For HfSn2 (P6_222), the question is which biaxial strain in the (0001) plane gives a volume per atom of 23.23 Å³ within 0.06 Å³. Each run is a PET-OMat-S calculation in UPET 0.3.1. The entries for this crystal cover -1.2, 0, +1.2 and +2.4 % and no other settings.

At 0 %, the starting point, the result is 22.82 Å³. The current result is too low, and stretching a crystal usually gives it more volume. The search therefore moves to +2.4 %. This gives 23.59 Å³. By linear estimate from the last two runs, the target lies near +1.3 %. The run at +1.2 %, the closest setting available, gives 23.21 Å³. This meets the target: at +1.2 % the result is 23.21 Å³, after three runs.

The table below gives every run in the order it was made.

<table>
<tr><th>strain (%)</th><th>volume per atom (Å³)</th></tr>
<tr><td>0</td><td>22.82</td></tr>
<tr><td>2.4</td><td>23.59</td></tr>
<tr><td>1.2</td><td>23.21</td></tr>
</table>